# ZnCd2Se2S (I-4m2): reaching a target electron affinity by varying the thickness of a film with (100) faces

Target: an electron affinity of 3.873 eV for ZnCd2Se2S (I-4m2), within 0.030 eV. The thickness of a film with (100) faces is varied. Runs use r2SCAN in VASP. Runs are available only at 4.2, 6.3, 8.4 and 10.5 Å.

Run 1 at 4.2 Å gives 3.560 eV.

First run: extreme setting, value too low. Remaining settings lie on one side. Run at 6.3 Å gives 3.869 eV. This meets the target of 3.873 eV. No further runs.